## Which pressure yields the wanted band gap in LuCrO3 (Pnma)

The goal is the pressure at which LuCrO3 (Pnma) has a band gap of 5.08 eV, to within 0.01 eV. Each run uses PBE0 in the unnamed code. The geometries come from an earlier relaxation with PBEsol. Only 0, 3, 6 and 9 GPa are open to calculation.

Start at 0 GPa. This gives 4.98 eV.
The result is too low, and the first run sat at the edge of the range. So only one direction is left. Running 3 GPa gives 5.01 eV.
A linear estimate from the last two points gives about 10.0 GPa. We run the closest available setting, 9 GPa, and get 5.07 eV.
This is within the tolerance. The search ends.